Progress on adjusting strain along [100] under uniaxial stress to bring the Fermi velocity of Pt2Si (I4/mmm) to a target value

We want to find the strain along [100] under uniaxial stress at which the Fermi velocity of Pt2Si (I4/mmm) comes to 9.881 ×10⁵ m/s, to within 0.050 ×10⁵ m/s, using PBEsol calculations in GPAW. Only the settings 0, +1.2, +2.4 and +3.6 % are available for runs.

At 0 %, the starting point, the result is 10.578 ×10⁵ m/s. The first run already used the setting at the end of the range, and its value came out too high. Only settings on one side remain, so the next run used +2.4 %, which gave 9.862 ×10⁵ m/s. This lies close enough to the target value of 9.881 ×10⁵ m/s, so no further runs are needed.